Calculations with SIESTA at the revPBE+D3(BJ) level were used to find the strain along [001] under uniaxial stress for which the volume per atom of KF (rock salt) lies within 0.030 Å³ of 19.149 Å³. Only a fixed set of settings could be run, namely -2, -1, 0, +1 and +2 %.

I began at 0 %, which gave 19.297 Å³. The last result was too high, and because stretching a crystal usually gives it more volume, the following run used −1 %. It returned 19.169 Å³. This falls within the tolerance, and the search was complete.